The goal is a crystal with a band gap of 4.3 eV. A deviation of up to 0.1 eV is accepted. There are 11 crystals of space group C2 to choose from. We calculate them one by one with r2SCAN in GPAW 26.7.0. The known mean atomic mass of the candidates is as follows.

```
candidate     mean atomic mass (u)
TaNb3N4                       64.5
Ge4PbO9                       45.8
ZrHf5C2                      126.0
Zn3CuSiSn3P8                  55.7
Zn2Pb2As3P                   100.1
AlGaIn2BSb5                   94.6
AlAgTeS                       73.6
La3Y3Nb2O14                   49.7
Li2Ga2TeSe3                   64.7
Cd2TeSe                      107.8
BaSr2Sn3O6                    63.7
```

Among crystals of space group C2, earlier results link a higher mean atomic mass to a smaller band gap in most cases. This guides the search.

TaNb3N4 is calculated first. It gives 0.6 eV. Too low. The next candidate should have a lower mean atomic mass. Ge4PbO9, at 45.8 u, gives 4.3 eV. This is the crystal that was looked for. The search took two runs.